Setting the biaxial strain in the (0001) plane for a given maximum zone-centre phonon frequency without LO shift of In2SbAs (P3m1)

This page records a search for the biaxial strain in the (0001) plane that gives In2SbAs (P3m1) a maximum zone-centre phonon frequency without LO shift of 183 cm⁻¹, within 1 cm⁻¹. All runs were made with PBE in VASP. No settings other than 0, +1, +2 and +3 % are accessible for the runs.

The first run is made at +2 %, and 189 cm⁻¹ is obtained. The result is too high, and the direction cannot be told from a single run. At +1 %, 190 cm⁻¹ is then found.

Since the last step was in the wrong direction, the next run is made at +3 %, where 183 cm⁻¹ is found. Since the tolerance is satisfied, the search stops at this point, after three runs.